A crystal with a chosen volume per atom from among crystals that contain yttrium

Among 9 crystals that contain yttrium, we look for a volume per atom of 12.6 Å³, allowing 0.2 Å³. Candidates are calculated one after another with r2SCAN in the unnamed code.

Each candidate's mean atomic mass is already available, as shown below.

```
candidate	structure	mean atomic mass (u)
Y3HfN4	Cmmm	62.65
RbYTe2	P6_3/mmc	107.39
YAlN2	P3m1	35.98
YSc3Cu4	Im-3m	59.74
LuYO3	R-3c	62.37
Y2Ti2O7	Fd-3m	35.05
Ba2YCu3O8	P4/mmm	48.73
YAlBi2O6	P4/mmm	62.98
LuYSc2O6	P4/mmm	44.98
```

Among crystals that contain yttrium, a higher mean atomic mass has mostly gone with a larger volume per atom in earlier results. We use this to pick candidates. The first result, for RbYTe2, is 37.6 Å³. The value is above the target. The next candidate should have a lower mean atomic mass. LuYSc2O6 has 44.98 u, and it gives 12.6 Å³. This is the crystal we were after, which completes the search.